This memo describes a search for the biaxial strain in the (11-20) plane at which LiAlO2 (R-3m) has a band gap of 6.210 eV, within 0.020 eV. Each run is a calculation with PBEsol in Quantum ESPRESSO. Only the settings -0.8, 0, +0.8 and +1.6 % can be used for the calculations.

We start at 0 %, which gives 6.341 eV.

The value is above the target. With only one run it is not yet clear which direction lowers it, so the next run is at -0.8 %, which gives 6.444 eV.

A straight line through the last two runs reaches the target at about +1.02 %. The nearest available setting is +0.8 %, which gives 6.213 eV.

With this result inside the tolerance, the search for 6.210 eV is complete after three runs.

For reference, all runs are collected in the following table in the order they were made.

```
strain (%)	band gap (eV)
0	6.341
-0.8	6.444
0.8	6.213
```